## Search for the shear strain between [001] and [110] that yields a target minimum direct gap in GaP (zinc blende)

This search addresses the shear strain between [001] and [110] at which GaP (zinc blende) attains a minimum direct gap of 2.68 eV (tolerance 0.01 eV), using VASP at the HSE06 level. The crystal structures were not relaxed in these calculations but taken from a prior relaxation with r2SCAN. Only the settings 0, +1.5, +3 and +4.5 % were accessible to the calculations.

An initial run at 0 % yields 2.84 eV. The value from the first run at an extreme setting was found to be too high, which left settings on one side only. +1.5 % was taken next and gave 2.77 eV. The target is estimated at roughly +3.4 % by a straight line through the last two points. The calculation is performed at the nearest available setting, +3 %, giving 2.68 eV. The tolerance is therefore satisfied, and the search was completed after three runs.